## Crystals of space group P6_3/mmc and their band gaps: finding the one we needed

We had 9 crystals of space group P6_3/mmc and wanted one with a band gap of 1.6 eV, give or take 0.1 eV. Each candidate took its own WC calculation in FLEUR, one after the other. The geometries came from an earlier relaxation with PBE. The table below gave the mean atomic mass of each candidate, known before the search started.

| candidate | mean atomic mass (u) |
|---|---|
| GaInO3 | 46.51 |
| TiFe2 | 53.19 |
| BaZrSe3 | 93.09 |
| ScHf3 | 145.11 |
| Hf2PbC | 144.05 |
| AlAuO2 | 63.99 |
| ZrRe2 | 154.55 |
| ScGaO3 | 32.54 |
| AlAuSe2 | 95.47 |

Earlier work on crystals of space group P6_3/mmc had shown that a higher mean atomic mass mostly meant a smaller band gap, so we chose accordingly.

First up was ScGaO3. Its band gap was 2.6 eV. Since the result was above the target, we moved to a higher mean atomic mass and took BaZrSe3 (93.09 u), which gave 0.0 eV. From the last two results, a straight line gave about 55.83 u as the mean atomic mass to aim for. Among the remaining crystals TiFe2 was closest, at 53.19 u, and it gave 0.0 eV. That was too low, so the next crystal had a lower mean atomic mass. It was GaInO3, with 46.51 u, and it gave 1.2 eV. We stopped the search without a match. Going by the rule that guided it and what we had already computed, the mean atomic mass had to land between 32.54 u and 46.51 u to reach 1.6 eV. No candidate we hadn't tried yet sat in that window. Of everything we ran, GaInO3 came closest, with 1.2 eV.